### Finding a crystal with a given elastic constant C33 among crystals that contain aluminium

I wanted to find which of 14 crystals that contain aluminium has an elastic constant C33 of 148.1 GPa, within 7.0 GPa, calculating the elastic constant C33 for one candidate at a time with PET-OMat-S in UPET.

The volume per atom of each candidate is known from earlier calculations and is listed below.

\begin{tabular}{lrr}
\hline
candidate & structure & volume per atom (Å³) \\
\hline
Al6CuPt & P-6m2 & 16.16 \\
Al3Co2 & P-3m1 & 13.66 \\
Cr4AlGeC2 & P-6m2 & 11.17 \\
Sc4Al2InN7 & R3m & 10.86 \\
Al4Ni2Ru2Mo & P3m1 & 15.80 \\
Al5Ru & R-3c & 15.05 \\
AlGa2In3As6 & P31m & 26.65 \\
Al2GaSb2N & P3m1 & 23.51 \\
Al4CuRu & P4/nmm & 16.52 \\
Al2GaInSb4 & P-4m2 & 31.66 \\
Al3NiPtRh & P4mm & 13.44 \\
Al10CoW & R-3 & 15.14 \\
Al6Ni2CuPt & P3m1 & 14.77 \\
AlGa2AsN2 & P3m1 & 14.95 \\
\hline
\end{tabular}

I guide the choice by a trend seen in earlier results for crystals that contain aluminium: those with a larger volume per atom mostly have a lower elastic constant C33. Starting candidate: Al6Ni2CuPt, result 274.0 GPa. The result is above the target. Next came Al2GaSb2N, with a larger volume per atom of 23.51 Å³, which gave 116.6 GPa. The result is below the target. Next came Al4CuRu, with a smaller volume per atom of 16.52 Å³, which gave 143.7 GPa. The calculation for Al4CuRu gave 143.7 GPa, which meets the target of 148.1 GPa. The search took three runs.